Matching a wanted band gap within crystals of space group C222

Which of 8 crystals of space group C222 has a band gap of 2.65 eV, within 0.20 eV? The band gap is computed one candidate at a time with LDA in VASP 6.6.1. The structures were relaxed with PBE beforehand. The table gives the mean atomic mass, known beforehand for all candidates.

```
candidate  mean atomic mass (u)
HfSi2O6                      37
PdPtSn8                     125
Si2SnO6                      30
AuPdSn8                     125
ZrHfGe2O8                    45
Ta3Si4Ge2                    89
ZrSi2O6                      27
TiSi2O6                      22
```

For crystals of space group C222, previous calculations show mean atomic mass and band gap mostly moving in opposite directions: a higher mean atomic mass, a smaller band gap. The choice follows from that.

TiSi2O6 goes first and gives a band gap of 4.07 eV.

Since the value is too high, the next candidate is ZrHfGe2O8, whose mean atomic mass is higher (45 u). Result: 2.71 eV.

This crystal fits, so the search stops.